**Search over strain along [111] under uniaxial stress for a target volume per atom of Cs2PbCl6 (Fm-3m)**

The volume per atom of Cs2PbCl6 (Fm-3m) should reach 36.74 Å³ within 0.02 Å³. The strain along [111] under uniaxial stress is varied to find the point. Method: RPBE, program: SIESTA. The available settings are 0, +0.75, +1.5 and +2.25 %. No others can be run.

At +0.75 %, the first calculation gives 36.50 Å³. Current value: too low. Since stretching a crystal usually gives it more volume, the search moves toward +1.5 %. The run at +1.5 % gives 36.61 Å³. Drawing a straight line through the two latest runs points to about +2.39 %. So the next run is at +2.25 %, which gives 36.74 Å³. The value is within the tolerance. The target was 36.74 Å³. Runs made: three runs.